Which of 13 crystals that contain oxygen has a mean nearest-neighbour distance of 1.983 Å, within 0.010 Å? The mean nearest-neighbour distance is calculated for one candidate at a time with PET-OMat-S in UPET. For every candidate, the mean atomic mass is known in advance:

| candidate | structure | mean atomic mass (u) |
|---|---|---|
| Li7NbO6 | R3 | 17 |
| Ta2O5 | I4/mmm | 63 |
| Ti4In2BO | P-3m1 | 56 |
| NbO2 | P4_2/mnm | 42 |
| Na2Ta3MnO8 | R3m | 55 |
| Cu2PbO3 | Cmmm | 64 |
| Li2Cr3SO8 | R-3m | 24 |
| ZrHfO4 | P4/mmm | 56 |
| SnSiO4 | F-43m | 35 |
| KAlSiO4 | P31c | 23 |
| Li2HfVO4 | P4/mmm | 38 |
| HfTiO4 | P-42_1m | 48 |
| W2TeO9 | Cm | 53 |

For crystals that contain oxygen, previous calculations show a trend: the mean atomic mass and the mean nearest-neighbour distance mostly rise together. A higher mean atomic mass therefore suggests a larger mean nearest-neighbour distance.

For Ti4In2BO, calculated first, the result is 2.369 Å. To lower the result, we choose KAlSiO4, whose mean atomic mass of 23 u is lower. The calculation gives 1.846 Å. The last two results, joined by a straight line, reach the target at a mean atomic mass of about 32 u. Next comes SnSiO4, the closest left at 35 u, which gives 1.670 Å. Contrary to the expectation from its mean atomic mass, SnSiO4 is further from the target. We continue with this in mind. To raise the result, we choose Na2Ta3MnO8, whose mean atomic mass of 55 u is higher. The calculation gives 2.087 Å. Based on a straight line through the last two values, the target lies at a mean atomic mass of approximately 50 u. The closest candidate not yet calculated is HfTiO4, at 48 u, and its result is 1.988 Å. Its value matches the target of 1.983 Å within the tolerance, so this is the crystal the search looked for.